With LDA in the unnamed plane-wave code, 10 crystals that contain aluminium are calculated one at a time until a maximum zone-centre phonon frequency without LO shift within 10.00 cm⁻¹ of 366.58 cm⁻¹ is found. For each candidate, the mean nearest-neighbour distance is already available from previous calculations, as follows.

```
candidate         structure  mean nearest-neighbour distance (Å)
GaAlP2                P-4m2                                2.343
GaAlAs2               P-4m2                                2.432
AlB5As6               P-6m2                                2.013
GaAlN2                P-4m2                                1.892
Al2InBP4                R3m                                2.225
Al2CdSnO6             P-6m2                                1.975
LaAlO3     cubic perovskite                                2.024
AlGa3SbP3              Pmm2                                2.387
Sc3AlN4               Pm-3m                                2.176
AlGaO3                  R3c                                1.866
```

Earlier work on crystals that contain aluminium shows that a larger mean nearest-neighbour distance is mostly found together with a lower maximum zone-centre phonon frequency without LO shift, and this is used to direct the search. AlB5As6 is calculated first, giving a maximum zone-centre phonon frequency without LO shift of 750.19 cm⁻¹. The result exceeds the target. The next candidate therefore has a larger mean nearest-neighbour distance: AlGa3SbP3 (2.387 Å), which gives 419.58 cm⁻¹. Too high. Moving to a larger mean nearest-neighbour distance, the search takes GaAlAs2, whose mean nearest-neighbour distance is 2.432 Å, and obtains 373.52 cm⁻¹. This crystal is therefore the one sought, and no further candidates are examined.